This section searches 15 crystals that contain cobalt for one with a density of 7.08 g/cm³ within 0.10 g/cm³. Each candidate's density is calculated in turn with PBEsol, using VASP 6.6.1. The mean atomic mass is already known for every candidate and is listed below.

| candidate | mean atomic mass (u) |
|---|---|
| Co2NiAg (P4/mmm) | 71.11 |
| SrCo2 (cubic Laves) | 68.50 |
| Fe5Co2Pd2Pt (Amm2) | 80.50 |
| CoPtW6 (P4/mmm) | 169.63 |
| FeCoB2 (Imma) | 34.10 |
| CaZn9Co2 (P6/mmm) | 62.20 |
| Al8CoNiPt2Ru4 (I4/mmm) | 70.50 |
| MnFeCoPd (Pmmm) | 69.03 |
| YCo3 (R-3m) | 66.43 |
| FeCoGe2 (P2_1) | 65.01 |
| Fe2CoNi8Pt (Amm2) | 69.60 |
| Hf3Co4Ni2Si6 (F222) | 70.47 |
| DyFeCo4 (P-6m2) | 75.68 |
| CoCu4Ag (Pm) | 70.16 |
| Al3In3Co2Ag2 (Pm) | 75.90 |

For crystals that contain cobalt, previous results indicate that the density is mostly higher where the mean atomic mass is higher, and the search makes use of this.

1. First to be calculated is Fe5Co2Pd2Pt, with a density of 10.69 g/cm³.
2. This is too high, so a crystal with a lower mean atomic mass comes next: CaZn9Co2, whose mean atomic mass is 62.20 u. It gives 7.08 g/cm³.

With this the search is complete after two runs: this is the crystal required.